### Searching crystals that contain magnesium for a crystal of given effective electron mass

I looked for a crystal among 11 crystals that contain magnesium whose effective electron mass is 0.55 mₑ to within 0.02 mₑ, computing one at a time with mBJ in VASP. All structures had been relaxed with PBE before these runs.

Previous calculations provide the band gap for each candidate, listed below.

```
candidate,structure,band gap (eV)
Mg2ZnAsP,P3m1,1.3
RbMg2BO3F2,R32,8.3
MgZn6O7,Imm2,2.7
MgSn2PbO6,R3,2.9
Mg4Zn3O7,R3m,4.0
Mg2ZnCdO4,P4/mmm,2.2
Mg2ZnHgTe3Se,Aem2,1.7
Mg3Zn3Hg2Se4S4,P1,2.2
Mg2GeSnN4,Pc,3.0
Mg2Zn3Te4Se,R3m,1.8
Mg4Si3GeN8,P1,4.8
```

Among crystals that contain magnesium, those with a larger band gap have mostly had a larger effective electron mass in earlier results. That guides which candidate to try.

Starting with Mg2ZnHgTe3Se: 0.19 mₑ.

Fell short. Next, Mg4Si3GeN8, whose band gap is larger at 4.8 eV, gives 0.37 mₑ.

A linear estimate from the last two points gives a band gap of about 7.9 eV. RbMg2BO3F2 (8.3 eV) is nearest and gives 0.70 mₑ.

Short answer: no hit. If the results so far and the search rule hold, the wanted crystal should have its band gap between 4.8 eV and 8.3 eV, and the untried candidates all lie outside that range. Closest result: RbMg2BO3F2 with 0.70 mₑ.